**Search among crystals of space group Cm that contain carbon for a set maximum zone-centre phonon frequency without LO shift**

Question: which of 12 crystals of space group Cm that contain carbon has a maximum zone-centre phonon frequency without LO shift of 602.1 cm⁻¹, within 10.0 cm⁻¹? The maximum zone-centre phonon frequency without LO shift is calculated for one candidate at a time, with PET-OMAD-S in UPET 0.3.1. From previous calculations, the mean nearest-neighbour distance of each candidate is listed below.

| candidate | mean nearest-neighbour distance (Å) |
|---|---|
| Zr2Hf3C2N3 | 2.259 |
| NbW3CN3 | 1.979 |
| Ti4Mo4C5 | 2.084 |
| Si3Ge2PbC2 | 2.097 |
| SiSnC | 1.900 |
| Zr3HfC2N2 | 2.282 |
| Ge2Pb2C | 2.317 |
| TaNbCN | 2.221 |
| VW3CN3 | 1.968 |
| TaW3CN3 | 1.981 |
| Si3Ge7C2 | 2.188 |
| Si7GeC6 | 1.836 |

Among crystals of space group Cm that contain carbon, a larger mean nearest-neighbour distance mostly goes with a lower maximum zone-centre phonon frequency without LO shift, according to earlier results. The choice follows this.

First candidate: Si7GeC6, with a maximum zone-centre phonon frequency without LO shift of 941.5 cm⁻¹. To bring the value down, Zr2Hf3C2N3 is chosen (mean nearest-neighbour distance 2.259 Å, larger). Result: 626.1 cm⁻¹. Drawing a straight line through the two latest points gives a mean nearest-neighbour distance of roughly 2.291 Å. Zr3HfC2N2, with 2.282 Å, is nearest and yields 636.8 cm⁻¹. Zr3HfC2N2 does not fit the trend and moves the value away from the target. The mean nearest-neighbour distance cannot be the whole story. Since the value is too high, a crystal with a larger mean nearest-neighbour distance is chosen next. This is Ge2Pb2C, with 2.317 Å, and it gives 598.5 cm⁻¹. Match found. The search ends with this crystal.